## Finding the thickness of a film with (100) faces that gives Mg4ZnPd (C2/m) a chosen work function

We want to find the thickness of a film with (100) faces at which the work function of Mg4ZnPd (C2/m) reaches 2.784 eV, within 0.010 eV. To answer this, we run PBE calculations in SIESTA 5.4.2. Only the following settings can be computed: 5.1, 10.1, 15.2 and 20.2 Å.

Our starting point is 20.2 Å. There the result is 2.500 eV. Since the first run sat at an extreme setting and gave too low a value, only one direction is left to search. The next run used 10.1 Å. It gave 2.676 eV.

We moved in the right direction but did not go far enough. The next run is at 5.1 Å, further on, and gives 2.787 eV. That lies close enough to the target of 2.784 eV, and the search is complete after three runs.